### Finding a crystal with a given Young's modulus among crystals of three elements

The search covers 13 crystals of three elements, with the goal of a Young's modulus of 193 GPa within 10 GPa. One candidate at a time is calculated with SevenNet-0, run in SevenNet. For each candidate, the volume per atom has been computed before. The following table lists these values.

```
candidate	volume per atom (Å³)
NaAgSn (P6_3/mmc)	22.4
Ti6AlSn (P-3m1)	17.4
Nb2VW3 (Cmmm)	16.4
CoPdSi (Pm)	12.8
Nb2W2C3 (I4/mmm)	12.3
SnPb3S4 (Pm-3m)	26.5
MnMo3N4 (P2/m)	9.9
AlCo4Si (P-6m2)	11.0
TaNbN (P4/nmm)	13.4
Ta3NbN4 (C2)	11.0
Si3Ge2Sn (P3m1)	23.5
Co6PdIr3 (Pm)	12.6
Nb4CN3 (P-3m1)	11.4
```

Earlier results for crystals of three elements show that those with a larger volume per atom mostly have a lower Young's modulus. This trend guides the choice of the next candidate.

The first candidate is Ti6AlSn, and its Young's modulus comes out as 49 GPa. The value is below the target. The next candidate therefore has a smaller volume per atom: MnMo3N4, at 9.9 Å³, gives 298 GPa. Joining the last two results with a straight line points to a volume per atom of about 13.1 Å³. Among those still untried, CoPdSi (12.8 Å³) is nearest, and its result is 119 GPa. A straight line through the last two results puts the target at a volume per atom of about 11.6 Å³. Of the candidates left, Nb4CN3 (11.4 Å³) comes nearest, and it gave 253 GPa. A straight line through the last two results puts the target at a volume per atom of about 12.0 Å³. Of the crystals left, Nb2W2C3 comes nearest (12.3 Å³), and it gives 213 GPa. Since the last result is too high, Co6PdIr3 is chosen next for its larger volume per atom of 12.6 Å³. The calculation gives 186 GPa. This crystal is therefore the one that was looked for, and the search ends here.